### A target band gap among crystals that contain lanthanum

Among 16 crystals that contain lanthanum, we look for one with a band gap of 3.3 eV within 0.1 eV. LDA calculations in CP2K handle one candidate after the other. Each candidate comes with a known mean atomic mass, listed below.

```
candidate             mean atomic mass (u)
La2CuO4 (I4/mmm)                        58
LaNi2Cu3 (Cmmm)                         74
LaBiS2O (P4/nmm)                        86
LaAlGa (P-6m2)                          79
La2O3 (P-3m1)                           65
KLaTi2O6 (P4/mmm)                       37
LaAl2BiO6 (P4_2/mcm)                    50
KLaO2 (R-3m)                            53
LaYGa2O6 (R32)                          46
La2SO2 (P-3m1)                          68
RbLaS2 (R-3m)                           72
La2Se3 (R-3m)                          103
CsLaNi4As4 (C2/m)                       81
La2ZnSnO6 (R-3)                         56
LaSc2S4I (P4/mmm)                       60
CaLa2TiO6 (P2_1/c)                      46
```

Earlier results for crystals that contain lanthanum show that those with a higher mean atomic mass mostly have a smaller band gap. This guides the choice among the candidates. RbLaS2 comes first and gives a band gap of 2.2 eV. That is too low, so the next candidate has a lower mean atomic mass: LaSc2S4I, at 60 u. It gives 0.4 eV. Contrary to the rule of thumb, LaSc2S4I moves the result away from the target, so the mean atomic mass does not tell the whole story. To raise the value, the next candidate is LaYGa2O6, with a lower mean atomic mass of 46 u. It gives 3.9 eV. The result exceeds the target. We pick KLaO2, with a higher mean atomic mass of 53 u, and obtain 3.5 eV. That is too high, so the next candidate has a higher mean atomic mass: La2ZnSnO6, at 56 u. It gives 3.2 eV. The result falls within the tolerance of the target, so this crystal is the one sought, found after five runs.